At which pressure does the mean nearest-neighbour distance of KCdF3 (cubic perovskite) come to 2.3114 Å, within 0.0050 Å? This is determined with PBEsol in GPAW. Calculations are available for 0, 3, 6 and 12 GPa only.

A first run at 0 GPa gives 2.3714 Å.

The result is too high, and pressure usually brings the atoms closer together. The next setting is therefore 3 GPa, for which 2.3381 Å is obtained.

Linear estimation from the last two results gives about 5.4 GPa. At 6 GPa, the nearest setting available, 2.3107 Å is obtained.

The target of 2.3114 Å is met within the tolerance, and the search is stopped.